We want to find the biaxial strain in the (10-10) plane at which BaTiSi3O9 (P-6c2) attains an in-plane stress of -2.5 GPa, to within 0.2 GPa. This is done with a series of calculations using rigid-ion Morse in LAMMPS 22 Jul 2025. The settings available for the runs are limited to -1, -0.5, +0.5 and +1 %.

We begin at -0.5 %, where the calculation yields -1.2 GPa.
The result up to this point is too high. It is known that more stretching needs more tensile stress, so the setting has to be shifted accordingly, and with -1 % the calculation gives -2.4 GPa.
Since this is within the tolerance, no further runs are needed, and the search ends after two runs.